Among 12 crystals of space group R3m, which one has a density of states near the Fermi level equal to 0.13 states/eV per atom, to within 0.03 states/eV per atom? We answer this by calculating the density of states near the Fermi level of candidates in turn, using LDA in the unnamed plane-wave code.

From earlier calculations, the volume per atom of each candidate is already known, as listed below.

| candidate | volume per atom (Å³) |
|---|---|
| Hf2Si3Sn2C3 | 15.71 |
| Zr2Si3Sn2C3 | 15.89 |
| TiTa3C3 | 11.60 |
| GaAgTeO | 17.81 |
| ZrMoSiN | 13.71 |
| Nb3Ge2Sn2C3 | 17.19 |
| Si2GeSn | 23.43 |
| ZrTaSiN | 14.11 |
| Al2InBSb4 | 26.91 |
| Ga2BiAs | 26.22 |
| ScCuAsCl | 21.16 |
| AlGaBiAs | 26.45 |

Previous results for crystals of space group R3m suggest that a larger volume per atom generally accompanies a lower density of states near the Fermi level. The choice of candidate is guided by this. The first candidate is ZrTaSiN, whose density of states near the Fermi level comes out at 0.41 states/eV per atom. Too high, so a larger volume per atom is wanted. We take ScCuAsCl (21.16 Å³), which yields 0.87 states/eV per atom. This result for ScCuAsCl runs against the rule of thumb, showing that other things besides the volume per atom matter. The search continues. To bring the value down, we move to Al2InBSb4, whose volume per atom of 26.91 Å³ is larger. Its result is 0.07 states/eV per atom. Drawing a straight line through the two most recent results, we expect the target near a volume per atom of 26.48 Å³. The closest remaining candidate is AlGaBiAs, at 26.45 Å³, which yields 0.09 states/eV per atom. To bring the value up, we move to Ga2BiAs, whose volume per atom of 26.22 Å³ is smaller. Its result is 0.11 states/eV per atom. This is the crystal we were looking for, so the search ends here.